Finding the biaxial strain in the (0001) plane that gives Zn2CdO3 (P3m1) a set volume per atom

We want the biaxial strain in the (0001) plane at which the volume per atom of Zn2CdO3 (P3m1) reaches 13.50 Å³, within 0.03 Å³. MACE-MPA-0 calculations in MACE answer this. We restrict the search to the settings we can compute, which are -2, -1, 0, +1 and +2 %.

We begin with 0 %. This gives 13.83 Å³. Here stretching a crystal usually gives it more volume. Our result is too high, so −1 % is the sensible next step. It yields 13.67 Å³. A straight line through the last two runs reaches the target at about −2.1 %. The nearest available setting is −2 %. It gives 13.51 Å³. The result is within the tolerance, so no further run is needed.